## Which strain along [110] under uniaxial stress brings CuPt7 (Fm-3m) to the wanted density

To find the strain along [110] under uniaxial stress at which the density of CuPt7 (Fm-3m) comes to 20.302 g/cm³ (within 0.006 g/cm³), I did a series of PBEsol calculations with VASP. For the setting itself, the options are limited to -1, -0.5, 0, +0.5 and +1 %.

First I tried +1 % and got 20.256 g/cm³.
With the current value too low, and given that stretching a crystal usually lowers its density, the sensible next step was 0 %. It produced 20.316 g/cm³.
With the target between the values at 0 % and +1 %, the next setting was +0.5 %, which gave 20.284 g/cm³.
Neither of the adjacent settings 0 % and +0.5 % gets within the tolerance, although 20.302 g/cm³ lies between what they give. The best of them is 0 %, with 20.316 g/cm³. By linear interpolation the target would be reached at about +0.22 %, which is not one of the available settings.